At which strain along [010] under uniaxial stress does the density of Al3CoIr2 (C2/m) reach 11.300 g/cm³, within 0.010 g/cm³? I ran PBEsol calculations in VASP to find out. Calculations were possible at -2.4, -1.2, 0, +1.2 and +2.4 %, and at no other settings.

The first calculation, at 0 %, gives 11.363 g/cm³. The value so far is too high. Since stretching a crystal usually lowers its density, the next run goes to +2.4 %, which gives 11.235 g/cm³. The last two runs, joined by a straight line, hit the target at roughly +1.2 %. +1.2 % is the nearest setting I can use, and it gives 11.302 g/cm³. Good enough. The search ends here, after three runs in total.

The table below lists every run so far, oldest first.

| strain (%) | density (g/cm³) |
|---|---|
| 0 | 11.363 |
| 2.4 | 11.235 |
| 1.2 | 11.302 |